Matching a required density of states near the Fermi level within a set of crystals that contain tellurium

Among 11 crystals that contain tellurium, one is sought whose density of states near the Fermi level equals 0.701 states/eV per atom within 0.010 states/eV per atom. The candidates are calculated one after the other with LDA in VASP 6.6.1. The geometries used here come from a relaxation carried out beforehand with rev-vdW-DF2. The mean atomic mass is known for every candidate and is given in the following table.

\begin{tabular}{lr}
\hline
candidate & mean atomic mass (u) \\
\hline
NbGe2AsTe5 (P3m1) & 105.7 \\
TiBeTeC (R3m) & 49.1 \\
Ga2Ge2Te5 (P-3m1) & 102.5 \\
Pt2Te2SeS (Pm) & 126.1 \\
BeGeTeC (R3m) & 55.3 \\
ZrBeTeC (R3m) & 60.0 \\
TiPbTe3 (R3m) & 127.6 \\
Ti2Ge2Te5 (P-3m1) & 97.7 \\
WSnTe4 (P-6m2) & 135.5 \\
ZrMoTe4 (P-6m2) & 116.3 \\
BeSnTeC (R3m) & 66.8 \\
\hline
\end{tabular}

The choice is guided by earlier results for crystals that contain tellurium: where the mean atomic mass is higher, the density of states near the Fermi level mostly takes a smaller value. For Ga2Ge2Te5, the first candidate, the calculation gives 0.389 states/eV per atom. Since the value is too low, a candidate with a lower mean atomic mass is chosen, namely TiBeTeC (49.1 u). The calculation gives 0.693 states/eV per atom. The result matches the target of 0.701 states/eV per atom within the tolerance, so this crystal is the one looked for, found after two runs.